### Identification of a crystal with a prescribed density among crystals that contain selenium

Which of 16 crystals that contain selenium has a density of 2.65 g/cm³, to within 0.10 g/cm³, is determined by calculating one candidate after another with MACE-MPA-0 in MACE.

Known values of the mean atomic mass are collected for every candidate in the table below.

```
candidate	structure	mean atomic mass (u)
In2CuSbSe2	I-4m2	95.48
NaVSe2	R-3m	57.97
MnCd3Se4	Pmm2	88.51
Zr2HfGeSe8	Pmm2	88.78
Zn5PbTe5Se	P3m1	104.26
Na2Se	antifluorite	41.65
La8SeS7O4	P1	73.93
Ge5Se3S2	C2/m	66.42
SiSe2	I-42d	62.01
ZnCd2Se2S	I-4m2	80.03
BiSb3Te4Se2	Imm2	124.26
MgZnTeSe	P3m1	74.06
Ta3Se4	C2/m	122.68
MnCoSeC	Pmn2_1	51.21
Cd3SeS2	Cm	80.05
CdCu2SiSeS3	Cm	55.34
```

For crystals that contain selenium, a higher mean atomic mass has been found in earlier results to go mostly with a higher density, and the selection was guided accordingly.

1. The calculation for ZnCd2Se2S, chosen as the first candidate, gives 4.99 g/cm³.
2. A crystal with a lower mean atomic mass is required because the result lies above the target. Na2Se, with a mean atomic mass of 41.65 u, is calculated next and gives 2.59 g/cm³.

This crystal is thus the one sought, and no further candidates were calculated. In total, two runs were made.